At which pressure does the phonon-limited electron mobility at 300 K of BAs (zinc blende) come to 1472.6 cm²/(V s), within 3.0 cm²/(V s)? Calculations with PBEsol in Quantum ESPRESSO answer this. Mobilities combine HSE06 bands (VASP) with GGA electron–phonon couplings (Quantum ESPRESSO). Only the settings 0, 4, 8, 12 and 16 GPa can be used for the calculations.

The search begins at 0 GPa. The result is 1352.7 cm²/(V s).
The starting setting sat at the edge of what is available, and the value it produced is too low. That leaves only settings on one side. Running 8 GPa next gives 1440.2 cm²/(V s).
A linear estimate from the last two runs puts the target at about 11.0 GPa. We run the nearest available setting, 12 GPa, and get 1463.5 cm²/(V s).
The last step went the right way but not far enough, so the next run is at 16 GPa, further on. It gives 1471.2 cm²/(V s).
That is within the accepted range of the target, so the search finishes here.